This search looks for the biaxial strain in the (0001) plane that gives LaYO3 (P3m1) a minimum direct gap of 4.217 eV, within 0.010 eV. All runs use PBEsol in VASP. The choice is limited to 0, +1, +2 and +3 %. Runs at other settings are not possible.

The search starts at 0 %, which gives 4.340 eV.

An extreme setting was used for the first run. The value it gave was too high. The search can only move one way from there. +2 % came next. It gave 4.221 eV. This is within the tolerance. The search ends here.